For C (diamond) we ask which pressure gives a Poisson's ratio of 0.094 within 0.001. The answer comes from a series of PBEsol calculations carried out in VASP. Keep in mind that runs are possible only at 0, 4, 8 and 12 GPa.

We begin with 0 GPa, which gives 0.080. The first run used a setting at one end of the range, and its value came out too low. That leaves only settings on one side, so the next run uses 4 GPa, which gives 0.085. The linear estimate from the two latest results is about 11.2 GPa. The closest setting to that is 12 GPa, which gives 0.094. With this, we are within the tolerance of the target, and no further runs are needed.